Target: a density of states near the Fermi level of 0.429 states/eV per atom, within 0.020 states/eV per atom. Candidates: 8 crystals of space group C2/m. Method: LDA in GPAW, one candidate per run. For each candidate, the mean atomic mass is known in advance. The table lists it.

| candidate | mean atomic mass (u) |
|---|---|
| CoGeTe2 | 96.7 |
| KYAl8 | 34.4 |
| TiMo7 | 89.9 |
| RbYAl8 | 39.0 |
| Zr4ZnPt | 104.2 |
| RbKRe4As4 | 116.9 |
| BaHfH6 | 40.2 |
| CsYAl8 | 43.8 |

Previous results on crystals of space group C2/m indicate that the density of states near the Fermi level is mostly higher when the mean atomic mass is higher. This trend directs the search.

For CoGeTe2, the first candidate, the density of states near the Fermi level is 0.674 states/eV per atom.

Too high. A crystal with a lower mean atomic mass is chosen, BaHfH6 (40.2 u), and gives 0.027 states/eV per atom.

The value is too low. The candidate TiMo7 has a higher mean atomic mass, 89.9 u, and its result is 0.497 states/eV per atom.

This is too high, so the next candidate has a lower mean atomic mass: CsYAl8, with 43.8 u. It gives 0.258 states/eV per atom.

No match was found in this search. Based on the computed values and the rule used to pick candidates, the crystal sought should have its mean atomic mass between 43.8 u and 89.9 u. The untried candidates all lie outside this range. TiMo7 came closest, with 0.497 states/eV per atom.